Aim: to find the pressure at which the volume per atom of ZnO (wurtzite) reaches 11.1 Å³, within 0.1 Å³. Method: PET-OMAD-S calculations in UPET. The protocol allows calculations at 0, 5, 10 and 20 GPa and at no intermediate or further settings.

Starting at 0 GPa, the calculation yields 11.8 Å³. The current result is too high. It is known that pressure lowers the volume per atom, so the search moves to 5 GPa, where the value is 11.4 Å³. Estimate (straight line through the last two runs): about 8.8 GPa. Next run at 10 GPa, nearest available. Result: 11.1 Å³. With 11.1 Å³, the run at 10 GPa satisfies the target, so the search stops here after three runs.